### Thickness of a film with (101) faces and the density of states near the Fermi level of CoMo (P4/mmm)

The aim was to find the thickness of a film with (101) faces at which the density of states near the Fermi level of CoMo (P4/mmm) reached 1.246 states/eV per atom, within 0.020 states/eV per atom. Each run was a PBEsol calculation in the unnamed code. The calculations could be set up only at the following settings: 4.3, 8.5, 12.8 and 17 Å.

The first run, at 12.8 Å, gave 0.975 states/eV per atom. Since the result was too low and a single run did not show the direction, 8.5 Å was tried next. The value there was 1.241 states/eV per atom. That value was close enough to 1.246 states/eV per atom, and the search stopped there, having taken two runs.